At which biaxial strain in the (001) plane does the strain normal to the plane of TiSiO4 (Cmmm) reach -0.25 %, within 0.06 %? r2SCAN calculations in the unnamed plane-wave code answer this. The accessible settings are limited to -1, -0.5, +0.5 and +1 %.

At +1 %, the first run yields -0.55 %. So far the result is too low. Because a crystal that is stretched in a plane usually gets thinner across it, the search moves to -0.5 %. The result there is 0.30 %.

A straight line through the two latest results meets the target near +0.47 %, so the next run uses +0.5 % and gives -0.28 %. That result meets the target of -0.25 % within the tolerance. The search stops after three runs.

The runs, in the order performed, are as follows.

| strain (%) | normal strain (%) |
|---|---|
| 1 | -0.55 |
| -0.5 | 0.30 |
| 0.5 | -0.28 |